Among 10 crystals of space group F-43m, I looked for one with a minimum direct gap of 5.4 eV within 0.1 eV, calculating the minimum direct gap with r2SCAN in GPAW for one candidate at a time. The structures used here had been relaxed with PBE in advance.

I list below the mean atomic mass of each candidate, which is known in advance.

| candidate | mean atomic mass (u) |
|---|---|
| SrLaTaZnO6 | 57 |
| ZrSiO4 | 31 |
| CsRbGeF6 | 45 |
| HfSiO4 | 45 |
| TiSiO4 | 23 |
| MgZnIn4O8 | 48 |
| ZnSO4 | 27 |
| BaCaYNbO6 | 46 |
| CsRbSiF6 | 40 |
| KBH4 | 9 |

Among crystals of space group F-43m, a higher mean atomic mass has in earlier calculations mostly gone together with a smaller minimum direct gap, and I relied on this to choose the next candidate.

My first calculation was for CsRbSiF6, giving 7.8 eV. With the result too high, I selected MgZnIn4O8, which has a higher mean atomic mass of 48 u. It yielded 2.0 eV. With the result too low, I selected HfSiO4, which has a lower mean atomic mass of 45 u. It yielded 5.4 eV. This agrees with 5.4 eV within the tolerance, so no further candidates needed to be examined.